## Search among crystals that contain selenium for a specified value of the band gap

Among 8 crystals that contain selenium, the one with a band gap of 0.9 eV, within 0.1 eV, is sought. The band gap is calculated for one candidate at a time with LDA+U in VASP.

Earlier calculations provide the mean nearest-neighbour distance of every candidate, as summarised in the table below.

```
candidate           mean nearest-neighbour distance (Å)
Sc2Ti2Se7 (C2/m)                                  2.465
LiTiSe2 (P-3m1)                                   2.593
HgCdSe2 (Cm)                                      2.617
Cu2WSe2S2 (Fmm2)                                  2.266
Al2CuAsSe2 (I-4m2)                                2.394
CdCuAgSnSe4 (I-4)                                 2.443
CuAgHgSnSe4 (I-4)                                 2.445
FeSe2 (Pnnm)                                      2.334
```

The choice of the next candidate was guided by earlier results for crystals that contain selenium, according to which the band gap mostly falls as the mean nearest-neighbour distance rises. Starting with Cu2WSe2S2, a value of 1.2 eV is obtained. As the value exceeds the target, a candidate with a larger mean nearest-neighbour distance is chosen, namely FeSe2 (2.334 Å), which yields 0.9 eV. As this value lies within the tolerance of the target, the search among the crystals was concluded with this candidate.